Runs with PBEsol in VASP search for the pressure that brings the volume per atom of Co3IrSi3Ge (R3) to 11.38 Å³, within 0.02 Å³. The available settings are 0, 2.5, 5, 7.5 and 10 GPa, and nothing in between can be run.

The first run, at 0 GPa, gives 11.62 Å³. The value so far is too high. Since pressure lowers the volume per atom, the next setting is 2.5 GPa. It gives 11.50 Å³. Drawing a straight line through the last two results puts the target at about 5.0 GPa. The run at 5 GPa, the nearest setting, gives 11.39 Å³. Close enough to 11.38 Å³. The search stops after three runs.